### Target ionisation energy among films that contain arsenic

This page records a search among 9 films that contain arsenic for an ionisation energy of 5.36 eV, within 0.03 eV. Each candidate is calculated in turn with PBEsol in GPAW. From earlier calculations, the following values of mean nearest-neighbour distance are available for the candidates:

```
candidate        crystal structure                     film  mean nearest-neighbour distance (Å)
Ga6SbAs5(10-10)               P31m                   18.2 Å                                2.464
GaAs(11-20)               wurtzite                    6.0 Å                                2.446
In2SbAs(11-20)                P3m1                    8.9 Å                                2.660
LiAsSe2(010)                    Cc                   13.5 Å                                2.452
Al6As5P(010)                    Cm                    6.0 Å                                2.418
AlB3As2P2(010)                  Cm                    3.4 Å                                1.957
Al4As3P(010)                    Cm                    9.9 Å                                2.397
B3AsP2(11-20)                 P3m1                    8.1 Å                                1.941
Zn3AsP5(001)                     –  14 Å, As at the surface                                2.240
```

Previous calculations on films that contain arsenic mostly show a lower ionisation energy for those with a larger mean nearest-neighbour distance. The search was guided accordingly.

First, LiAsSe2(010) is tried, giving 5.22 eV.

With the result below the target, Al4As3P(010) is calculated next, as its mean nearest-neighbour distance of 2.397 Å is smaller. This yields 5.54 eV.

Fitting a straight line to the last two results gives a mean nearest-neighbour distance of about 2.428 Å. So Al6As5P(010) is next, at 2.418 Å. Its result is 5.45 eV.

Since the value is too high, a larger mean nearest-neighbour distance is looked for. GaAs(11-20) (2.446 Å) is chosen and gives 5.34 eV.

Since the result lies within the tolerance of the target, the search among the crystals is ended here, after four runs.